Target: a volume per atom of 11.175 Å³ for Zr2Ti2NbN5 (Immm), within 0.030 Å³. The setting varied is biaxial strain in the (100) plane, and each run uses vdW-DF-cx in SIESTA. The available settings are limited to -1.5, 0, +1.5 and +3 %.

At -1.5 %, the first result is 10.564 Å³.

+1.5 % is chosen next because the value is too low and stretching a crystal usually gives it more volume. It gives 10.965 Å³.

Drawing a straight line through the last two results gives about +3.1 %, so the next run is at +3 %, the nearest setting. It gives 11.190 Å³.

The result is close enough to the target, and no further runs are needed.